Calculations with PBEsol in the unnamed plane-wave code are used to find the share of Ag replaced by Li that brings the maximum zone-centre vibration frequency of AlAgTe2 (P3m1) to 345.89 cm⁻¹, within 4.00 cm⁻¹. Calculations can be done at 0, 33.3, 66.7 and 100 % and at no other setting.

Starting at 33.3 %, the result is 332.64 cm⁻¹. This is too low, and one run does not show which way to go, so a second run is made at 0 %. It gives 286.21 cm⁻¹. Since the last step moved away from the target, the next run is at 66.7 %, on the opposite side, and yields 347.09 cm⁻¹. This agrees with 345.89 cm⁻¹ to within the tolerance, and the search is complete. To reach exactly 345.89 cm⁻¹, the setting would need to be about 63.9 %, as interpolation between runs shows.